The Young's modulus across crystals of three elements and the choice of a candidate

Which of 11 crystals of three elements has a Young's modulus of 118.22 GPa, to within 10.00 GPa? To answer this, the Young's modulus is calculated candidate by candidate with SevenNet-0, using SevenNet.

The following table lists the volume per atom of each candidate, as known from earlier calculations.

```
candidate,volume per atom (Å³)
YCrO3 (R3c),11.59
VMoH (Cm),10.40
SiGe5N8 (R-3m),9.95
NiAuSn8 (C222),24.75
Cu5Au3Sb8 (P-3m1),21.27
Ni3RuSi4 (Pm),12.64
Si14GeSn (R3),19.60
Sc2In4O9 (Cm),12.36
VWC2 (P-6m2),9.89
Sc3InN4 (Pm-3m),11.88
MnCr2As3 (P-3m1),16.09
```

In earlier results for crystals of three elements, those with a larger volume per atom have mostly shown a lower Young's modulus, and the selection of candidates relies on this.

For Cu5Au3Sb8, with which the search opens, the result is 34.07 GPa. Since the result lies below the target, we turn to a crystal with a smaller volume per atom, namely Si14GeSn at 19.60 Å³. It gives 55.59 GPa. By a straight line through the last two results, the target lies near a volume per atom of 14.74 Å³. MnCr2As3 comes closest among the rest (16.09 Å³) and gives 85.74 GPa. From the last two results on a straight line, the target lies at about 12.31 Å³ in volume per atom. The run on Sc2In4O9 (12.36 Å³) gives 113.94 GPa. Since the value falls inside the tolerance, the search ends here with this crystal as the one sought.